**Si5Ge (Imm2) and pressure: a step-by-step search for a wanted mean nearest-neighbour distance**

This search asks which pressure gives Si5Ge (Imm2) a mean nearest-neighbour distance of 2.3197 Å, with a tolerance of 0.0030 Å. The answer comes from a series of calculations with LDA in CP2K 2026.2. Only 0, 2, 4, 6 and 8 GPa are available as settings for the runs, and any answer must be chosen from among them.

The first run is made at 6 GPa and gives a value of 2.2940 Å. Because the current value is too low, we need to push it the other way. Here a basic physical fact helps: pressure usually brings the atoms closer together. Following it, we choose 4 GPa and obtain 2.3074 Å.

The last two runs define a straight line that crosses the target at around 2.2 GPa. At 2 GPa, the closest setting to that, the result is 2.3218 Å. That result is close enough to the target, 2.3197 Å, and the search ends after three runs.